**Films that contain carbon: selection by electron affinity**

Objective: an electron affinity of 4.00 eV ± 0.07 eV among 14 films that contain carbon. Method: LDA in VASP, one candidate per run.

The candidates and their band gaps, as obtained in earlier calculations, are listed here.

```json
[
  {"candidate": "Si3Ge3Sn2C2(11-20)", "crystal structure": "R3m", "film": "3.7 Å", "band gap (eV)": 0.212},
  {"candidate": "Si3Ge2C(11-20)", "crystal structure": "P3m1", "film": "3.6 Å", "band gap (eV)": 0.546},
  {"candidate": "Si2Ge2SnC(100)", "crystal structure": "Imm2", "film": "3.8 Å", "band gap (eV)": 0.821},
  {"candidate": "SiSn2C(11-20)", "crystal structure": "R3m", "film": "3.8 Å", "band gap (eV)": 0.273},
  {"candidate": "Si2GeSnC2(11-20)", "crystal structure": "P3m1", "film": "3.5 Å", "band gap (eV)": 0.574},
  {"candidate": "GeSn2C(11-20)", "crystal structure": "R3m", "film": "5.8 Å", "band gap (eV)": 0.172},
  {"candidate": "BaCO3(001)", "crystal structure": "Pnma", "film": "17.7 Å", "band gap (eV)": 3.673},
  {"candidate": "Al4C3(11-20)", "crystal structure": "R-3m", "film": "8.3 Å", "band gap (eV)": 0.942},
  {"candidate": "CO2(100)", "crystal structure": "P4_12_12", "film": "6.0 Å", "band gap (eV)": 4.588},
  {"candidate": "SiPbC2(11-20)", "crystal structure": "P3m1", "film": "5.1 Å", "band gap (eV)": 0.304},
  {"candidate": "VTl2CS(11-20)", "crystal structure": "P-6m2", "film": "3.4 Å", "band gap (eV)": 0.183},
  {"candidate": "SnC(110)", "crystal structure": "zinc blende", "film": "8.9 Å, H-capped", "band gap (eV)": 1.731},
  {"candidate": "HfSiC2(11-20)", "crystal structure": "P3m1", "film": "5.0 Å", "band gap (eV)": 0.440},
  {"candidate": "Si3GeSnC3(11-20)", "crystal structure": "P3m1", "film": "6.7 Å", "band gap (eV)": 0.369}
]
```

The choice of candidates follows a trend seen earlier for films that contain carbon. Where the band gap is larger, the electron affinity is mostly smaller.

Si3Ge3Sn2C2(11-20) is calculated first and gives 4.56 eV. This is too high, so a crystal with a larger band gap is next: Al4C3(11-20), with 0.942 eV. It gives 4.03 eV. This is the crystal that was looked for, and the search ends.